We have 11 crystals of three elements and want the one whose minimum optical phonon frequency is 155 cm⁻¹, give or take 5 cm⁻¹. Using PET-MAD-S 1.6+D3(BJ) in UPET, we compute the minimum optical phonon frequency candidate by candidate.

From earlier calculations we already know the volume per atom of each candidate:

```
candidate            volume per atom (Å³)
AlIn4Sb5 (R3m)                       33.3
Mg5Se2S3 (R3m)                       23.7
ZrNF (half-Heusler)                  11.4
SnSeS (P-3m1)                        24.4
Zr3Si3N8 (R-3m)                      10.8
LiAsCl6 (R-3)                        21.7
Si3GeC4 (P3m1)                       10.6
Y3In5N8 (Cmm2)                       13.2
MgZnCl4 (P2/m)                       21.4
Ru4Si3Ge (R3)                        13.2
B7Sb4P3 (R3m)                        15.0
```

For crystals of three elements, earlier results suggest a simple rule: a larger volume per atom mostly means a lower minimum optical phonon frequency. We follow it here.

The first candidate is Y3In5N8, and its minimum optical phonon frequency comes out as 113 cm⁻¹. Below the target, so we choose Si3GeC4, whose volume per atom of 10.6 Å³ is smaller, and obtain 155 cm⁻¹. Close enough to 155 cm⁻¹. This crystal is the one we were after.